# A worked example: screening crystals that contain vanadium by Debye temperature

We have 12 crystals that contain vanadium, and we want to find one with a Debye temperature of 571.1 K, within 10.0 K. The Debye temperature is calculated with PET-OMat-S in UPET 0.3.1, one candidate at a time.

Earlier calculations give us the mean nearest-neighbour distance of every candidate. These values are collected in the following table.

```
candidate,mean nearest-neighbour distance (Å)
V3MoC2 (P-3m1),2.0432
Nb3V3Ru2 (R3m),2.6607
VCo4Si (Pmc2_1),2.3571
V2SiGe (Pmc2_1),2.4610
TaVNi4 (Pmmn),2.4958
TaVC2 (Imm2),2.1631
V2Al3As3 (R32),2.5731
ScV2BrN2 (P-6m2),2.1201
Li6VBr7Cl (I4mm),2.6566
Ta2V2Si7Ge (Imm2),2.6424
VMo3N2 (C2/m),2.0499
Ti2VSi3 (Amm2),2.5890
```

Earlier results for crystals that contain vanadium show that those with a larger mean nearest-neighbour distance mostly have a lower Debye temperature. We can use this to guide our choice among the candidates.

We start with V2SiGe, whose Debye temperature comes out as 497.3 K.

Since the value is too low, a crystal with a smaller mean nearest-neighbour distance is chosen next. This is VCo4Si, with 2.3571 Å, and it gives 508.6 K.

Too low, so next comes TaVC2 with a smaller mean nearest-neighbour distance of 2.1631 Å, giving 558.3 K.

Joining the last two results with a straight line points to a mean nearest-neighbour distance near 2.1131 Å. We choose ScV2BrN2, whose mean nearest-neighbour distance of 2.1201 Å is closest, and get 573.5 K.

We can stop here: this crystal meets the target of 571.1 K.